Here the goal is a lattice parameter c of 16.56 Å for CoNiIrSi6 (I4mm), to within 0.01 Å, by adjusting the pressure. I did the calculations with PBE in VASP 6.6.1. Runs are only possible at 0, 3, 6 and 12 GPa, so I'll stick to those.

At 0 GPa the first calculation gives 16.77 Å. At this point the value is too high. Since pressure usually shortens the lattice parameters, I moved to 3 GPa, which gave 16.70 Å. That step went the right way but not far enough, so I went further, to 6 GPa. It gives 16.65 Å. Linearly, the last two runs point to about 11.4 GPa. I used 12 GPa, the nearest available setting, which comes out at 16.56 Å. That is within the tolerance, so I stopped there.